Suppose we want the c-axis lattice thermal conductivity at 300 K of MgCO3 (R-3c) to be 17.88 W/(m K), within 0.20 W/(m K). At which biaxial strain in the (10-10) plane does this happen? We find out through calculations with PET-MAD-S 1.6, run in UPET 0.3.1. Only -0.8, 0, +0.8 and +1.6 % are available as settings for the runs, and any answer must be chosen from among them.

We begin with a first run at 0 %, which gives 16.61 W/(m K). The value is below the target. Since one run does not show the direction, we try −0.8 % next and get 17.78 W/(m K). That result is close enough to the target, 17.88 W/(m K), and the search ends after two runs.